Search among crystals that contain cadmium for a wanted band gap

Which of 10 crystals that contain cadmium has a band gap of 0.9 eV, within 0.1 eV? To answer this, the band gap was calculated for one candidate at a time with LDA in GPAW. For every crystal, the structure entering these calculations had first been relaxed with r2SCAN.

For each candidate, the known mean atomic mass is given in the following table.

| candidate | mean atomic mass (u) |
|---|---|
| Cd4SeS3 (Pm) | 78.10 |
| CdF2 (fluorite) | 50.14 |
| ZnCd3Se2S2 (P3m1) | 78.08 |
| MgCdTe2 (P-6m2) | 97.98 |
| CsCdAs3O6 (R3) | 51.46 |
| ZnCd3S4 (Pm) | 66.36 |
| Mg2BeCd2HgSe6 (Pm) | 79.74 |
| CdSn2As2 (R-3m) | 99.93 |
| Cd3HgSe4 (P3m1) | 106.71 |
| Cd3TeSeS (Imm2) | 95.98 |

In earlier results for crystals that contain cadmium, a higher mean atomic mass usually came with a smaller band gap. Candidates were selected with this in mind. The first candidate is ZnCd3Se2S2, with a calculated band gap of 0.4 eV. Since the value falls short, a candidate with a lower mean atomic mass comes next. That is ZnCd3S4 (66.36 u), which gives 1.0 eV. This crystal is therefore the one sought, and the search ends here.